The aim was to find the strain along [110] under uniaxial stress that brings the band gap of Ba2SnO4 (I4/mmm) to 2.72 eV, within 0.01 eV. The calculations used PBEsol in the unnamed plane-wave code. The accessible settings are restricted to -1, 0, +1 and +2 %.

The initial run at 0 % resulted in 2.79 eV. The value was too high, but one run cannot show the direction. We therefore ran a second calculation at −1 % and obtained 2.82 eV.

From the last two runs, a linear estimate puts the target at about +2.3 %. The run at the nearest setting, +2 %, yielded 2.72 eV. This meets the tolerance. In total, the search required three runs.